Goal: a Debye temperature of 836.34 K, within 9.00 K, among 9 crystals that contain yttrium. Method PET-OMat-S, program UPET, one crystal per run.

Mean atomic mass of each candidate, already known:

| candidate | mean atomic mass (u) |
|---|---|
| YGaAu (P6_3/mmc) | 118.53 |
| YAl2 (cubic Laves) | 47.62 |
| YSc8AlN10 (Cmmm) | 30.78 |
| LaYAl4Rh6 (P6/mmm) | 79.43 |
| YMgAuSn (F-43m) | 107.22 |
| LuYFe4 (F-43m) | 81.21 |
| SrYMg4 (P6_3mc) | 45.62 |
| YIn5N6 (C2/m) | 62.25 |
| CsYHf2O6 (P4/mmm) | 67.48 |

Among crystals that contain yttrium, those with a higher mean atomic mass have mostly had a lower Debye temperature in earlier results, so the search uses mean atomic mass as a guide.

Start with YAl2: 477.96 K.

To bring the result up, YSc8AlN10 is calculated next, with a lower mean atomic mass of 30.78 u. It gives 832.70 K.

Accepted as the crystal looked for. Total: two runs.